Screening of crystals of space group Cmcm for a target net spin moment per atom

Which of 8 crystals of space group Cmcm has a net spin moment per atom of 0.73 μB, within 0.02 μB, is determined by calculating the net spin moment per atom for one candidate at a time with PBE in SIESTA. The density of states near the Fermi level of each candidate is known from earlier calculations and is listed below.

\begin{tabular}{lr}
\hline
candidate & DOS within 0.2 eV of the Fermi level (states/eV per atom) \\
\hline
NaCrF3 & 0.5 \\
CaFeSO & 0.6 \\
LaMnSi2 & 0.4 \\
CaCoSO & 0.6 \\
MnNi2Ge2 & 0.4 \\
ZrCoH3 & 0.4 \\
FeB & 0.7 \\
Fe2CoRh & 0.9 \\
\hline
\end{tabular}

Earlier results for crystals of space group Cmcm show that those with a higher density of states near the Fermi level mostly have a larger net spin moment per atom. For crystals of space group Cmcm, this is used to guide the choice.

The net spin moment per atom of CaCoSO, taken first, comes out as 0.70 μB. A higher density of states near the Fermi level is sought because the last value is too low. The candidate FeB (0.7 states/eV per atom) is taken and gives 0.74 μB. This crystal is therefore the one sought, and the search ends after two runs.